**Searching crystals of space group I-4m2 for a given minimum direct gap**

Which crystal, of 8 crystals of space group I-4m2, reaches a minimum direct gap of 3.18 eV, within 0.09 eV? Candidates are calculated singly with LDA in VASP. Below is the volume per atom for each candidate, as found in earlier calculations.

| candidate | volume per atom (Å³) |
|---|---|
| Be4CdTe5 | 23.689 |
| Zn4CdSe5 | 22.745 |
| ZnCd6S7 | 23.217 |
| Al3Sb2As | 26.585 |
| HfTiSiGeO8 | 10.372 |
| ZrHfO4 | 13.725 |
| TaAlO4 | 11.253 |
| Mg2CdHg2Te5 | 33.067 |

Among crystals of space group I-4m2, a larger volume per atom has mostly gone with a smaller minimum direct gap in earlier results. The choice follows this trend.

1. First: ZnCd6S7. Result: 1.04 eV.
2. Since the value is too low, HfTiSiGeO8 is tried next for its smaller volume per atom of 10.372 Å³. It gives 3.12 eV.

This is the crystal that was looked for, so the search ends.